This memo records a search for the biaxial strain in the (10-10) plane at which YScGa2O6 (P-3m1) has a minimum direct gap of 2.87 eV, within 0.03 eV, using LDA in CP2K 2026.2. Structures: relaxed in advance with r2SCAN, not with the method used for these values. Runs are available only at the following settings: -3, -1.5, 0, +1.5 and +3 %.

At -1.5 %, the first result is 3.01 eV. This is above the target. One run does not show which direction to go, so a second run is made at -3 %. It gives 3.15 eV.

Drawing a straight line through the last two points puts the target near 0.0 %. The run at 0 %, the closest available setting, gives 2.87 eV. The result meets the target of 2.87 eV within tolerance. The search ends after three runs.